Here the question was which of 12 crystals of space group P-4m2 reaches an elastic constant C11 of 363.85 GPa, to within 10.00 GPa. The candidates were done one after another with r2SCAN in the unnamed code.

Here is the mean nearest-neighbour distance of each candidate, taken from earlier calculations:

| candidate | mean nearest-neighbour distance (Å) |
|---|---|
| AlGa3Sb4 | 2.66 |
| B2PN | 1.74 |
| AlInAs2 | 2.51 |
| InBP2 | 2.18 |
| La2O3 | 2.42 |
| Y2O3 | 2.26 |
| Ga2AsP | 2.39 |
| GaBP2 | 2.11 |
| CuInS2 | 2.36 |
| MgCdTe2 | 2.81 |
| CdHgS2 | 2.55 |
| TaSiC2 | 1.97 |

For crystals of space group P-4m2, earlier results suggest a trend: the mean nearest-neighbour distance and the elastic constant C11 tend to move in opposite directions, so those with a larger mean nearest-neighbour distance mostly have a lower elastic constant C11. This guides which one to pick.

The search begins with CuInS2. Its elastic constant C11 is 124.04 GPa. The value is too low. Going to a smaller mean nearest-neighbour distance leads to B2PN at 1.74 Å, which gives 523.99 GPa. Drawing a straight line through the last two points, the target should lie near a mean nearest-neighbour distance of 1.99 Å. The closest remaining candidate is TaSiC2 at 1.97 Å, which gives 367.97 GPa. This crystal is the answer, since its result is within the tolerance of the target.